AlGa5As3P3 (Pm): setting the effective hole mass by biaxial strain in the (100) plane

The task is to find the biaxial strain in the (100) plane at which the effective hole mass of AlGa5As3P3 (Pm) reaches 0.279 mₑ, within 0.006 mₑ. We answer this with PBE+D3(BJ) calculations in GPAW 26.7.0. We did not relax the structures with the same method. They had already been relaxed with PBE. The available settings are -2.25, -1.5, -0.75 and 0 %. Nothing in between can be computed.

We start at 0 % and get 0.164 mₑ. The first run, at the outermost setting, gave a value that is too low. With that, the search can only move in one direction. Next comes -0.75 %, with a result of 0.168 mₑ.

We moved in the right direction but are not there yet. The next run, further on at -1.5 %, gives 0.172 mₑ. The last step went the right way but not far enough, so we go further, to -2.25 %. That gives 0.277 mₑ. The result lies within the tolerance, which completes the search.

All runs from this page are collected below, in the order in which they were done.

| strain (%) | hole mass (mₑ) |
|---|---|
| 0 | 0.164 |
| -0.75 | 0.168 |
| -1.5 | 0.172 |
| -2.25 | 0.277 |